### A target effective hole mass and where to find it among crystals of space group Cm

Which of these 14 crystals of space group Cm has an effective hole mass of 0.33 mₑ, within 0.03 mₑ? The effective hole mass is calculated for one candidate at a time with LAK in VASP 6.6.1. All structures had been relaxed with PBEsol before these calculations.

Here is the minimum direct gap of each candidate, from earlier calculations.

| candidate | minimum direct gap (eV) |
|---|---|
| GaB4P5 | 1.1 |
| GaIn2P3 | 1.8 |
| BiSbTe2Se | 0.4 |
| Be3CdTe4 | 2.3 |
| Sc5GaIn2N8 | 1.7 |
| Cd4Hg3Te6Se | 0.5 |
| Y2ZrHfO7 | 4.9 |
| Y2Sc2GaN5 | 1.8 |
| Y2Sc2InN5 | 2.0 |
| K2Ge2I3Br3 | 0.6 |
| Tl2Ge2I3Br3 | 0.5 |
| Y2Sc2AlN5 | 1.5 |
| Si5Ge5PbC | 0.3 |
| Rb2Ge2I3Br3 | 0.5 |

Earlier results for crystals of space group Cm show that those with a larger minimum direct gap mostly have a larger effective hole mass. We use this to choose the next candidate. The search opens with BiSbTe2Se, whose effective hole mass is 0.07 mₑ. That is below the target. A crystal with a larger minimum direct gap should help, so GaB4P5 (1.1 eV) is next, giving 0.31 mₑ. Found it after two runs. The search ends.